# Candidates among crystals of space group P3m1 with a prescribed mean nearest-neighbour distance

Among 9 crystals of space group P3m1, a crystal with a mean nearest-neighbour distance of 2.78 Å, within 0.02 Å, is sought. Calculations with PET-MAD-S 1.6 in UPET are carried out for one candidate after another. The mean atomic mass of each candidate is already known and is listed below.

| candidate | mean atomic mass (u) |
|---|---|
| ScB3N4 | 17 |
| YGa2BN4 | 37 |
| Al2GaBP4 | 32 |
| WSi2C3 | 46 |
| InCuAu2 | 143 |
| NbGaN2 | 48 |
| Zn2HgS3 | 71 |
| Zr3Mo3C2N4 | 53 |
| Ga6PN5 | 43 |

For crystals of space group P3m1, earlier results indicate that the mean atomic mass and the mean nearest-neighbour distance mostly rise together. Candidates were therefore chosen on this basis.

The search begins with Zr3Mo3C2N4, which gives 2.24 Å. The last value lies below the target. Moving to a higher mean atomic mass, InCuAu2 (143 u) is calculated, and 2.78 Å is obtained. The target 2.78 Å is thereby met, so this crystal was taken as the one looked for.